**Locating a target minimum direct gap within crystals of four elements**

revPBE calculations in SIESTA are used to identify, among 11 crystals of four elements, a crystal whose minimum direct gap equals 0.43 eV within 0.08 eV. One candidate is calculated at a time.

Earlier calculations provide the formation energy of every candidate, and these values are collected below.

\begin{tabular}{lr}
\hline
candidate & formation energy (eV/atom) \\
\hline
CaCdSeS (Pmm2) & -1.254 \\
In4TeSe2S (Cm) & -0.459 \\
Li2NbBiO6 (R3) & -1.725 \\
BaTi3Pb2O9 (Cmmm) & -2.516 \\
Li2HfWO6 (P4/m) & -2.482 \\
Ti2SnPb3O9 (Cmmm) & -1.872 \\
ZrSnPb2O6 (P4/mmm) & -1.754 \\
LaCuNCl (R3m) & -1.092 \\
Ga2InAsP2 (Imm2) & -0.332 \\
BaCaZr2O6 (Amm2) & -3.214 \\
Mg2Hg2TeSe3 (Cm) & -0.738 \\
\hline
\end{tabular}

Earlier results for crystals of four elements show that a higher formation energy mostly goes with a smaller minimum direct gap, and this trend is used to guide the choice of candidates.

The first candidate, LaCuNCl, yields a minimum direct gap of 2.32 eV. As the result is too high, Ga2InAsP2 is calculated next, its formation energy of −0.332 eV/atom being higher. It yields 0.42 eV. With this value, the target of 0.43 eV is reached, and this crystal was taken as the answer after two runs.